This section determines, by PBE calculations in VASP, the biaxial strain in the (0001) plane that brings the strain normal to the plane of HgZnTe2 (P3m1) to 0.44 % within 0.09 %. Only the settings -1.5, -0.75, +0.75 and +1.5 % can be computed.

The search begins at +1.5 %, where the value obtained is -0.86 %. The current result is too low, and a crystal that is stretched in a plane usually gets thinner across it. The search therefore moves to +0.75 %. Result: -0.43 %. The linear estimate based on the last two runs is -0.77 %. At -0.75 %, the nearest setting available, the result is 0.45 %. The result lies within the tolerance, so the search ends here.